The task is to tune the share of S replaced by Se for CaS (rock salt) until its bulk modulus is 52.5 GPa, give or take 0.7 GPa. Each run is a PET-OMAD-S calculation in UPET. Only 0, 25, 50, 75 and 100 % can be used as settings.

At 100 %, the first run gives 47.8 GPa. As the first run was made at an end of the range and fell short, there is just one direction left to explore. Trying 75 % gives 52.1 GPa. Close enough. The search stops after two runs.